At what biaxial strain in the (110) plane does the minimum direct gap of Li2Se (antifluorite) reach 4.25 eV, to within 0.01 eV? We answer this with calculations using HSE06 in PySCF. We start from structures that had already been relaxed with PBE. The setting cannot be varied freely here, because results can be obtained at 0, +0.5, +1 and +1.5 % and at no other values.

At +1.5 %, the starting point, the result is 4.13 eV. With the first setting taken from one end of the range, the value it gives is too low, and so the search can only continue in one direction. Moving on to +1 %, we obtain 4.19 eV. Drawing a straight line through the last two results, we expect the target near +0.50 %. We therefore run at +0.5 %, the closest setting available, and obtain 4.25 eV. The result is within the tolerance of the target, so we stop here, having made three runs.

For reference, every run from this exercise is collected in the following table in the order it was carried out.

```
strain (%)  minimum direct gap (eV)
1.5                            4.13
1                              4.19
0.5                            4.25
```